Tuning the basal-plane phonon-limited resistivity at 300 K of Ni3Sn2S2 (R-3m) by strain along [0001] under uniaxial stress

To find the strain along [0001] under uniaxial stress that brings the basal-plane phonon-limited resistivity at 300 K of Ni3Sn2S2 (R-3m) to 40.8 μΩ cm (within 0.4 μΩ cm), a series of PBEsol calculations was run in the unnamed plane-wave code. Runs are available only at -2.4, -1.2, 0, +1.2 and +2.4 %.

Run 1 was made at +1.2 % and gave 37.0 μΩ cm. Since the value is too low and the direction is not yet known, a second run was made at 0 %. It gives 34.6 μΩ cm. The next setting comes from a straight line through the last two runs, which hits the target at roughly +3.1 %. Nearest available is +2.4 %, with 40.8 μΩ cm. This lies within tolerance of the target of 40.8 μΩ cm, and the search ends after three runs.